Among 12 crystals of space group P4mm, the one sought has a band gap of 1.081 eV, allowing 0.090 eV. Its band gap is obtained candidate by candidate with LDA in GPAW 26.7.0. The crystal structures had been relaxed with r2SCAN+D3(BJ) before these calculations.

Below, the candidates appear with their mean atomic mass, which is known in advance.

| candidate | mean atomic mass (u) |
|---|---|
| MgSn3O4 | 56 |
| CuSn3O4 | 60 |
| SnPbO2 | 89 |
| MgZrO3 | 33 |
| CuSnO2 | 54 |
| MgSn5O6 | 59 |
| MgHfO3 | 50 |
| In2BiAs | 128 |
| MgTiO3 | 24 |
| MgSnO3 | 38 |
| MgSnO2 | 44 |
| CdSnO2 | 66 |

Earlier results for crystals of space group P4mm show that those with a higher mean atomic mass mostly have a smaller band gap. This guides the choice among the candidates. Starting with CuSn3O4 gives 0.000 eV. With the result too low, MgZrO3 is chosen for its lower mean atomic mass of 33 u. It returns 2.247 eV. With the result too high, MgSn5O6 is chosen for its higher mean atomic mass of 59 u. It returns 0.512 eV. Linear estimate: a mean atomic mass near 50 u. The closest remaining candidate is MgHfO3, at 50 u, with a result of 2.001 eV. From a linear estimate the target lies near a mean atomic mass of 56 u. Among the candidates left, MgSn3O4 at 56 u is closest. It returns 1.053 eV. The search ends here, since this crystal meets the target of 1.081 eV.